You wanted to know what biaxial strain in the (001) plane brings the density of GaCuSe2 (I-42d) to 5.27 g/cm³, give or take 0.01 g/cm³. I ran PBE calculations in the unnamed code to find out. The calculations can only be run at -1.5, 0, +1.5 and +3 %.

I started at -1.5 %, which gave 5.41 g/cm³. Because stretching a crystal usually lowers its density, a value that is too high tells you which side of the range to search. I therefore went to 0 % and got 5.34 g/cm³. A straight line through the last two runs reaches the target at about +1.5 %. The nearest available setting is +1.5 %, which gave 5.27 g/cm³. That falls within the tolerance, so no further runs were needed.